Which of 11 crystals with the Heusler structure that contain germanium has an elastic constant C44 of 74.24 GPa, within 5.00 GPa? Candidates are calculated one at a time with PBEsol in VASP. The table below lists the mean nearest-neighbour distance of each candidate, taken from earlier calculations.

| candidate | mean nearest-neighbour distance (Å) |
|---|---|
| MgNi2Ge | 2.5265 |
| NiRuGe2 | 2.5811 |
| Co2NiGe | 2.4205 |
| Cu2AgGe | 2.6267 |
| LiCu2Ge | 2.5159 |
| MnCo2Ge | 2.4478 |
| LiNi2Ge | 2.4261 |
| MnNi2Ge | 2.4758 |
| Li2CdGe | 2.7463 |
| LiAg2Ge | 2.7281 |
| Ac2ZnGe | 3.3198 |

For crystals with the Heusler structure that contain germanium, earlier results indicate that the elastic constant C44 is mostly lower when the mean nearest-neighbour distance is larger. This rule guided the next choice. For the first candidate, NiRuGe2, the result is 17.70 GPa. Too low a value calls for a smaller mean nearest-neighbour distance. The next candidate, Co2NiGe with 2.4205 Å, gives 143.99 GPa. A straight line through the last two results puts the target at a mean nearest-neighbour distance of about 2.5092 Å. Of the candidates left, LiCu2Ge comes nearest, with 2.5159 Å, and it gives 90.09 GPa. A straight line through the last two results puts the target at a mean nearest-neighbour distance of about 2.5440 Å. Of the crystals left, MgNi2Ge comes nearest, at 2.5265 Å, and gives 74.04 GPa. With this result the search is complete: this crystal is the one required.